Here the task is to pick, out of 12 crystals that contain phosphorus, one whose density is 12.7 g/cm³, within 0.3 g/cm³. Each candidate is run separately with PBEsol in GPAW 26.7.0. The table lists the known mean atomic mass for each candidate.

\begin{tabular}{lrr}
\hline
candidate & structure & mean atomic mass (u) \\
\hline
Nb4P4Se3S & C2 & 64 \\
In2SbP & R-3m & 96 \\
WP & I4\_1md & 107 \\
CdPbP2 & P-4m2 & 95 \\
LuYP2O8 & I-4m2 & 38 \\
Al3As2P & I-4m2 & 44 \\
Ca3Ag3As2P & P-62m & 69 \\
ZnGeAsP & I2\_12\_12\_1 & 61 \\
SbP3 & Pm & 54 \\
SrP & P-62m & 59 \\
Ta2AsP & Cm & 117 \\
Na3PSe4 & P-42\_1c & 52 \\
\hline
\end{tabular}

Going by earlier results for crystals that contain phosphorus, those with a higher mean atomic mass mostly have a higher density. This guides which one to try.

A first run on Na3PSe4 yields 3.6 g/cm³.

Too low. Moving to a higher mean atomic mass, the next candidate is WP at 107 u, giving 12.5 g/cm³.

With that, the search is over, since this crystal meets the target within tolerance.